Screening crystals that contain oxygen by maximum zone-centre phonon frequency without LO shift

There are 12 crystals that contain oxygen to choose from, and the one wanted has a maximum zone-centre phonon frequency without LO shift of 488.8 cm⁻¹, to within 20.0 cm⁻¹. Its maximum zone-centre phonon frequency without LO shift is found by calculations with vdW-DF3-opt2 in Quantum ESPRESSO 7.5, done for one candidate after another. From previous calculations, the mean nearest-neighbour distance is known for all of the candidates. These values are collected in the table.

```
candidate          mean nearest-neighbour distance (Å)
CO (P2_13)                                      1.1344
SiPb2O4 (I4/mmm)                                2.0413
La3MgO (Pm-3m)                                  2.7548
Ca2Ti2O5 (P4/mmm)                               2.0918
La4O (Pm-3m)                                    2.7960
SiO2 (CdI2 type)                                1.8041
Y4O (Pm-3m)                                     2.6539
Sc3AlO (Pm-3m)                                  2.3574
Y3MgO (Pm-3m)                                   2.5984
Cd2SiO4 (I4/mmm)                                1.9338
SrRu2O6 (P-31m)                                 2.0035
Ti2Pb2O5 (P4/mmm)                               2.1371
```

For crystals that contain oxygen, previous calculations suggest that a larger mean nearest-neighbour distance usually goes together with a smaller value of the maximum zone-centre phonon frequency without LO shift. The search made use of this trend.

For the first candidate, La4O, the calculated maximum zone-centre phonon frequency without LO shift is 270.5 cm⁻¹. Since the result is below the target, a crystal with a smaller mean nearest-neighbour distance is chosen next. This is Y3MgO, whose mean nearest-neighbour distance is 2.5984 Å, and it gives 368.9 cm⁻¹. A straight line through the two latest results points to a mean nearest-neighbour distance near 2.3576 Å. The remaining candidate closest to this is Sc3AlO (2.3574 Å). The calculation yields 502.3 cm⁻¹. This result is close enough to the target of 488.8 cm⁻¹, so the search ends with this crystal after three runs.